Sought is a crystal among 9 crystals that contain copper whose degree of spin polarisation near the Fermi level lies within 4 % of 30 %. Calculations use r2SCAN+rVV10 in VASP 6.6.1, one candidate after another. All structures come from an earlier relaxation with r2SCAN, a different method. The table gives the known mean atomic mass of the candidates:

```
candidate	structure	mean atomic mass (u)
Ti2Cu5AgW2	P4mm	88.90
RbCuCl3	P6_3/mmc	51.07
CoCu3	Cu3Au type	62.39
Zn2CdCuO4	P3m1	46.34
Al2Ni2Cu3Ag3	Pm	68.56
CuSnO3	R-3	46.05
CuSnO3	R32	46.05
Ti2Ta2Cu5Ag	P4mm	88.32
Al2Ni2Cu3Pt3	Pm	94.72
```

Among crystals that contain copper, a higher mean atomic mass has mostly gone with a lower degree of spin polarisation near the Fermi level in earlier results, so the search uses this as a guide.

Starting with RbCuCl3, the result is 100 %. Since the value is too high, the search moves to a higher mean atomic mass. The choice is Ti2Ta2Cu5Ag (88.32 u), which gives 5 %. To bring the value up, Al2Ni2Cu3Ag3 is taken next, since its mean atomic mass is lower (68.56 u). The result is 29 %. Match found. The search is complete after three runs.